Screening sheets that contain tellurium for a chosen electron affinity

The task is to find which of 8 sheets that contain tellurium has an electron affinity of 4.093 eV, within 0.008 eV. The electron affinity is calculated for one candidate at a time, with LAK in VASP. Before these calculations, all structures were relaxed with r2SCAN.

The following table gives the band gap of each candidate. The values come from earlier calculations.

```
candidate      band gap (eV)
In4Te2SeS                1.9
BiAs5Te7Se2              0.6
Mo2TeS3                  1.6
Pb3Bi2Sb4Te12            1.2
PbSb2Te4                 1.0
Mo2TeSe2S                1.5
PbBi2Te4                 1.4
Mo2TeSe3                 1.5
```

Among sheets that contain tellurium, a larger band gap mostly goes with a smaller electron affinity. The search uses this to pick candidates.

The first run is for Mo2TeS3. It gives 4.002 eV.

This is below the target. The next crystal is PbBi2Te4, whose band gap of 1.4 eV is smaller. It gives 4.088 eV.

This is within the tolerance. This crystal is the one sought.